Task: find which of 11 crystals of space group Fm-3m that contain oxygen has an elastic constant C12 of 188.33 GPa, within 6.00 GPa. Elastic constant C12 calculated one candidate at a time with rigid-ion Morse in LAMMPS. Known values of volume per atom from previous calculations, per candidate:

| candidate | volume per atom (Å³) |
|---|---|
| Sr6SnO8 | 17.551 |
| Ca6GeO8 | 13.923 |
| Ba2TiSiO6 | 12.050 |
| BaSrZr2O6 | 14.586 |
| Ca2TiSnO6 | 12.135 |
| Ba2ZrTiO6 | 13.710 |
| Ca2SiGeO6 | 10.080 |
| Sr2ZrSnO6 | 13.914 |
| SrCaSn2O6 | 13.208 |
| Sr6ZrO8 | 17.715 |
| Ba2TiSnO6 | 13.399 |

For crystals of space group Fm-3m that contain oxygen, earlier results give a trend: where the volume per atom is larger, the elastic constant C12 is mostly lower. The choice of candidates follows this.

Began with Sr2ZrSnO6, which gives 84.53 GPa. Below target, so smaller volume per atom next: Ca2SiGeO6, volume per atom 10.080 Å³, gives 183.94 GPa. This crystal fits. No further candidates checked.